Search among crystals that contain lead for a target band gap

This search covers 12 crystals that contain lead. It looks for a band gap of 1.58 eV, within 0.10 eV. Each run is a PBEsol0 calculation in VASP for a single candidate. The calculations used structures relaxed earlier with PBE.

The mean atomic mass is available for all candidates. The table shows it.

\begin{tabular}{lr}
\hline
candidate & mean atomic mass (u) \\
\hline
PbSbPO6 (P312) & 50.66 \\
PbTiO3 (cubic perovskite) & 60.61 \\
ScTaPb2O6 (Fm-3m) & 73.63 \\
ZrTiPb2O6 (Pmm2) & 64.95 \\
SrTi2PbO6 (I4mm) & 48.65 \\
ZnPbSeS (R3m) & 95.90 \\
SnPbCl4 (R-3m) & 77.95 \\
Pb4SeS3 (I4/mmm) & 125.49 \\
SnPb2TeS2 (I4mm) & 120.80 \\
GePbCl4 (R-3m) & 70.27 \\
PbTiO3 (P4mm) & 60.61 \\
SrZrTiPbO6 (Pm) & 52.99 \\
\hline
\end{tabular}

Guide for the search: earlier results for crystals that contain lead. In these, the band gap is mostly smaller where the mean atomic mass is higher.

The first candidate is PbTiO3 (P4mm). Its band gap comes out as 3.90 eV. The value lies above the target. So the next candidate should have a higher mean atomic mass. SnPb2TeS2 is chosen, at 120.80 u. Its result is 1.87 eV. Too high. The next pick is Pb4SeS3 (I4/mmm), whose mean atomic mass is higher, at 125.49 u. It gives 1.46 eV. After three runs, the search is closed without a result. By the guiding rule and the values obtained, the wanted crystal should have a mean atomic mass between 120.80 u and 125.49 u. No remaining candidate has a mean atomic mass in that range. The nearest value came from Pb4SeS3 (I4/mmm), at 1.46 eV.